# Crystals that contain osmium: screening by density of states near the Fermi level

Search among 11 crystals that contain osmium for one with a density of states near the Fermi level of 0.49 states/eV per atom, with a tolerance of 0.03 states/eV per atom. The density of states near the Fermi level of each candidate is calculated in turn, with PBEsol in the unnamed code. Already available for every candidate is the mean atomic mass, listed here.

| candidate | structure | mean atomic mass (u) |
|---|---|---|
| Na2OsBr6 | Fm-3m | 79.5 |
| LiOsPb2O6 | Fm-3m | 70.8 |
| LiOsSi2O6 | Fm-3m | 34.9 |
| HfOsSi | P-62m | 132.3 |
| LiOsSn2O6 | Fm-3m | 53.1 |
| YOs2Si2 | I4/mmm | 105.1 |
| Ba2AlOsSe6 | Fm-3m | 96.6 |
| Al2Os6C | P4/mmm | 134.2 |
| LuOs3B2 | P6/mmm | 127.9 |
| LiOsGe2O6 | Fm-3m | 43.8 |
| SrCdOsO4 | I4mm | 64.9 |

Earlier results for crystals that contain osmium show that those with a higher mean atomic mass mostly have a higher density of states near the Fermi level. This guides the choice among the candidates. The search starts with SrCdOsO4, whose density of states near the Fermi level comes out at 0.38 states/eV per atom. Too low. Next is Na2OsBr6, which has a higher mean atomic mass (79.5 u), giving 0.48 states/eV per atom. That matches the target within tolerance, and the search ends with this crystal.